Finding a wanted mean nearest-neighbour distance among crystals that contain antimony

The aim is to find, among 11 crystals that contain antimony, one with a mean nearest-neighbour distance of 3.01 Å ± 0.02 Å. Candidates are calculated one by one with r2SCAN+D3(BJ) in VASP 6.6.1.

For each candidate, the mean atomic mass is known in advance. The values are:

| candidate | mean atomic mass (u) |
|---|---|
| BiSb3Te3S3 (Cm) | 105 |
| BSb (R-3m) | 66 |
| AlSb (I-4m2) | 74 |
| Sb4Te3Se3 (Cm) | 111 |
| LiAuSb (half-Heusler) | 109 |
| Sb8TeSe5S6 (Pm) | 84 |
| SbTeI (P2_1/c) | 125 |
| Sb4Te5Se (P2/m) | 120 |
| BiSb3Te4Se2 (Cm) | 124 |
| BiSbTeSe2 (P2/m) | 123 |
| Sb8TeSe3 (P3m1) | 112 |

Among crystals that contain antimony, earlier results link a higher mean atomic mass to a larger mean nearest-neighbour distance in most cases. We use this to choose. The search begins with Sb4Te3Se3. The calculated mean nearest-neighbour distance is 2.91 Å. This is too low. A crystal with a higher mean atomic mass is next: Sb4Te5Se, with 120 u. It gives 3.00 Å. This crystal is the one that was looked for.